**Al4AsP3 (P-4m2): solving for the biaxial strain in the (001) plane that yields a given minimum direct gap**

This search looks for the biaxial strain in the (001) plane that brings the minimum direct gap of Al4AsP3 (P-4m2) to 2.10 eV within 0.01 eV, using VASP with G0W0@PBEsol. The geometries going into these calculations come from a prior relaxation with PBE. You can choose from 0, +0.75, +1.5 and +2.25 %. Other settings cannot be run.

At +1.5 %, the first calculation comes out at 2.01 eV.

Since the result falls short and a single run shows no direction, we check 0 % as well. There the value is 2.15 eV.

Drawing a straight line through the last two points puts the target near +0.54 %. We run at +0.75 %, the closest setting we can use, and get 2.10 eV.

This is within the tolerance of the target, so the search stops here.